### Finding the biaxial strain in the (001) plane that gives HfSi2GeO8 (Imm2) a target volume per atom

The search looks for the biaxial strain in the (001) plane that brings the volume per atom of HfSi2GeO8 (Imm2) to 9.41 Å³ within 0.03 Å³, using PBEsol calculations in GPAW. The available settings are -2, -1, 0, +1 and +2 %. Runs at other settings are not possible.

Starting at 0 %, the result is 9.54 Å³. It is known that stretching a crystal usually gives it more volume. As the value so far is too high, −1 % is chosen next and yields 9.41 Å³. This meets the target 9.41 Å³ within the tolerance. The search ends here, after two runs.